We are looking for a crystal with a maximum zone-centre phonon frequency without LO shift of 281.85 cm⁻¹, give or take 30.00 cm⁻¹, among 12 crystals of three elements. Each candidate is calculated in turn with PBEsol, using GPAW.

Earlier calculations give the following values of mean nearest-neighbour distance for the candidates.

\begin{tabular}{lrr}
\hline
candidate & structure & mean nearest-neighbour distance (Å) \\
\hline
B2BiAs & P-4m2 & 2.169 \\
Al3AsP2 & Imm2 & 2.384 \\
AlNO4 & P3\_221 & 1.438 \\
HfSiGe2 & P-4m2 & 2.471 \\
CdCuSb & half-Heusler & 2.708 \\
SnPbTe2 & R-3m & 3.160 \\
VNi2Si & Heusler & 2.447 \\
TaAlOs2 & Heusler & 2.671 \\
NaAsF4 & Cmcm & 1.901 \\
CrAlFe2 & Heusler & 2.431 \\
WSiC2 & P3m1 & 1.931 \\
GaCuS2 & P4/mmm & 2.463 \\
\hline
\end{tabular}

Earlier results for crystals of three elements show that those with a larger mean nearest-neighbour distance mostly have a lower maximum zone-centre phonon frequency without LO shift, which guides the choice here.

The first candidate is AlNO4, and its maximum zone-centre phonon frequency without LO shift comes out as 1049.95 cm⁻¹.

As the result is above the target, the next candidate should have a larger mean nearest-neighbour distance. TaAlOs2, at 2.671 Å, comes out at 310.54 cm⁻¹.

That is the one. Two runs in all.